At which biaxial strain in the (001) plane does the mean nearest-neighbour distance of GeSnSe2 (Pmc2_1) attain 2.6342 Å, within a tolerance of 0.0006 Å? This question is addressed by rev-vdW-DF2 calculations in VASP 6.6.1. Calculations could be carried out only at -1.5, -0.75, 0, +0.75 and +1.5 %.

The first run, at 0 %, gives 2.6369 Å.

The value obtained so far is too high. Since stretching a crystal usually moves its atoms apart, the next run used -1.5 %, which gave 2.6309 Å.

A linear estimate from the last two runs gives about -0.68 %. The nearest setting that can be used is -0.75 %, yielding 2.6341 Å.

This falls within the tolerance, and the search is accordingly concluded.